The search asks which of 10 crystals that contain aluminium has an estimated Vickers hardness of 4.05 GPa, within 0.30 GPa. The estimated Vickers hardness is calculated with PBEsol in VASP 6.6.1, one candidate at a time. Values of the formation energy for all candidates, taken from earlier calculations, appear in the following table.

\begin{tabular}{lrr}
\hline
candidate & structure & formation energy (eV/atom) \\
\hline
InAlN2 & Pmc2\_1 & -0.74 \\
AlGaInP3 & Cm & -0.37 \\
AlIn5As6 & Pmm2 & -0.23 \\
Al2PN & Pmc2\_1 & -0.87 \\
AlGaB2N4 & P-42m & -0.90 \\
Al2In2SbP3 & Pm & -0.22 \\
Al3InP4 & I-42m & -0.48 \\
GaAlSb2 & P2/m & 0.00 \\
Al3BAs2P2 & P3m1 & -0.27 \\
Al2BAs2P & P3m1 & -0.17 \\
\hline
\end{tabular}

Since earlier results for crystals that contain aluminium show that those with a higher formation energy mostly have a lower estimated Vickers hardness, the formation energy served as a guide in choosing the next candidate.

For AlGaB2N4, the first crystal tried, the result is 27.18 GPa. Since the value lies above the target, the search moves to a higher formation energy and takes GaAlSb2 (0.00 eV/atom), which yields 3.96 GPa. With this the search ended, since this crystal meets the target of 4.05 GPa, after two runs in total.